## Reaching a set density in AlB3N4 (P-6m2) by changing the pressure

The question is at which pressure the density of AlB3N4 (P-6m2) reaches 2.58 g/cm³, within 0.02 g/cm³. We answer it with rev-vdW-DF2 calculations in VASP. Any run has to use one of 0, 2, 4, 6 and 8 GPa. Settings in between are not available.

We start at 0 GPa and get 2.37 g/cm³.

The current value is too low, and pressure raises the density. So the next run uses 2 GPa. The result is 2.58 g/cm³.

That lands within the tolerance around the target 2.58 g/cm³, and we stop.